The aim was to find the biaxial strain in the (0001) plane at which the mean nearest-neighbour distance of TaMn6Al3As3 (P-6m2) reached 2.48 Å, within 0.01 Å. This was answered with PBEsol calculations in VASP. No runs were possible between or beyond the listed settings, which were -3.6, -2.4, -1.2 and 0 %.

At 0 %, the first run gave 2.51 Å.

The value so far was too high. Since stretching a crystal usually moves its atoms apart, the next run used -2.4 %, which gave 2.48 Å.

With this the target was reached within the tolerance. The search took two runs in total.